Change in volume per atom of SrCaTiSnO6 (Pmmm) as a function of pressure

At which pressure does the change in volume per atom of SrCaTiSnO6 (Pmmm) come to -4.1 %, within 0.2 %? I used rigid-ion Morse calculations in LAMMPS 22 Jul 2025 to find out. I can only run the calculation at the following settings: 2.5, 5, 7.5 and 10 GPa.

At 5 GPa, the first run gives -2.8 %. This is above the target. To learn which way to go, I made a second run at 10 GPa and obtained -5.2 %. Taking the last two runs and joining them by a straight line gives about 7.7 GPa for the target. Running 7.5 GPa, the closest available, gives -4.0 %. With this result the search is finished, after three runs in total.